Among 11 crystals of space group Pmm2, I look for a volume per atom of 17.20 Å³ within 0.70 Å³. Each candidate is calculated in turn with r2SCAN in VASP 6.6.1.

The following table lists the mean atomic mass of all candidates, which is known beforehand.

| candidate | mean atomic mass (u) |
|---|---|
| Ti2TaNbCu2Ru2 | 87.35 |
| In2CuAg | 100.26 |
| Co6PdRu | 70.14 |
| Ti3WSi2Ge2 | 66.11 |
| HfNb2MoAs4 | 94.99 |
| Ag5AuSn2 | 121.72 |
| AlIn5Sb2As4 | 95.36 |
| ZrTiSiGe | 59.95 |
| TiMoN2 | 42.96 |
| NbAg5Sn2 | 108.71 |
| MgHgTeSe | 107.87 |

I guide the selection by a trend seen in earlier results for crystals of space group Pmm2: a higher mean atomic mass mostly comes with a larger volume per atom.

A first calculation for Co6PdRu yields 11.81 Å³. Since the value is too low, the next candidate should have a higher mean atomic mass. I take Ti2TaNbCu2Ru2 (87.35 u), which yields 14.92 Å³. From a linear estimate based on the last two results, I expect the target near a mean atomic mass of 99.97 u. The nearest remaining candidate is In2CuAg, at 100.26 u, which yields 19.32 Å³. A linear estimate from the last two points gives a mean atomic mass of about 94.04 u. I therefore calculate HfNb2MoAs4, with 94.99 u the closest remaining, and get 17.68 Å³. This crystal matches the target of 17.20 Å³ within the tolerance, so it is the one I was looking for. The search took four runs.